Searching among crystals of space group Cm that contain oxygen for a chosen band gap

The task is to pick, from 9 crystals of space group Cm that contain oxygen, a crystal with a band gap of 2.660 eV within 0.200 eV. We calculate the band gap with optB88-vdW in VASP, one candidate at a time. Before these calculations, all structures were relaxed with PBEsol. The mean atomic mass of each candidate is already known and is listed below.

<table>
<tr><th>candidate</th><th>mean atomic mass (u)</th></tr>
<tr><td>MgCoHg2O4</td><td>68.6</td></tr>
<tr><td>MgCd2CoO4</td><td>46.5</td></tr>
<tr><td>VW2MoO10</td><td>48.2</td></tr>
<tr><td>Al2GaInO6</td><td>33.5</td></tr>
<tr><td>MgCoSn2O4</td><td>48.1</td></tr>
<tr><td>Al2SiGeO7</td><td>24.2</td></tr>
<tr><td>MgCoCu2O4</td><td>34.3</td></tr>
<tr><td>MgZn2Cd2O5</td><td>46.0</td></tr>
<tr><td>Sc2SiGeO7</td><td>27.5</td></tr>
</table>

Since earlier results for crystals of space group Cm that contain oxygen show that a higher mean atomic mass mostly goes with a smaller band gap, this trend serves as a guide in the search.

Starting with VW2MoO10, we obtain 0.000 eV. This is too low, so we turn to a crystal with a lower mean atomic mass: Sc2SiGeO7, with 27.5 u. It gives 4.509 eV. From a linear estimate based on the last two candidates, a mean atomic mass of about 36.0 u should meet the target. The nearest remaining crystal is MgCoCu2O4, with 34.3 u, and its result is 0.000 eV. Following a straight line through the previous two results leads to a mean atomic mass of about 30.3 u, so the next candidate is Al2GaInO6, at 33.5 u. It gives 2.244 eV. Here the search comes to an end without success. According to the guiding rule and the values computed so far, the wanted crystal should have a mean atomic mass from 27.5 u to 33.5 u, but no untried candidate lies in that range. The nearest result was that of Al2GaInO6, 2.244 eV.